Among 12 crystals that contain boron, we look for one with an effective hole mass of 1.958 mₑ within 0.060 mₑ, calculating the effective hole mass with PBE in GPAW 26.7.0 for one candidate at a time.

The table below collects the minimum direct gap of every candidate from earlier calculations.

| candidate | structure | minimum direct gap (eV) |
|---|---|---|
| InB3N4 | P-6m2 | 0.41 |
| B3BiO6 | C2 | 4.27 |
| AlBP2 | Pm | 0.66 |
| ScBN2 | Cm | 0.74 |
| BN | zinc blende | 8.79 |
| AlGa2BAs4 | Pm | 0.60 |
| Y2In3BP6 | Cm | 0.31 |
| Ba3CaMg2B3O9F3 | R3 | 4.11 |
| AlB3P2N2 | P3m1 | 0.69 |
| SnPbB2O6 | R-3 | 3.78 |
| SiPbB2O6 | R-3 | 4.64 |
| LuScB2O6 | R-3 | 4.39 |

Earlier results establish a rule that holds for crystals that contain boron: the minimum direct gap and the effective hole mass mostly rise together. This rule steers the search.

We begin with AlB3P2N2, which gives 0.385 mₑ. The result is too low. A larger minimum direct gap points to Ba3CaMg2B3O9F3, with 4.11 eV, and the calculation gives 4.614 mₑ. To bring the result down, we take a crystal with a smaller minimum direct gap, namely ScBN2 at 0.74 eV. Its result is 1.043 mₑ. The value falls short of the target, so we move to SnPbB2O6, whose minimum direct gap of 3.78 eV is larger. It gives 1.927 mₑ. The result matches the target within the tolerance, which identifies this crystal as the one sought.